Exercise: at which pressure does the volume per atom of Ge2Sn4Te3Se3 (P2/m) reach 25.90 Å³, within 0.08 Å³? We answer this with PBEsol calculations in VASP 6.6.1. Consider only 0, 1, 2 and 4 GPa, since runs at any other setting are not possible here.

At 0 GPa, the calculation yields 26.85 Å³. The value so far is too high. Since pressure lowers the volume per atom, the next setting is 2 GPa. It gives 25.94 Å³. This meets the target of 25.90 Å³ within the tolerance. The search ends after two runs.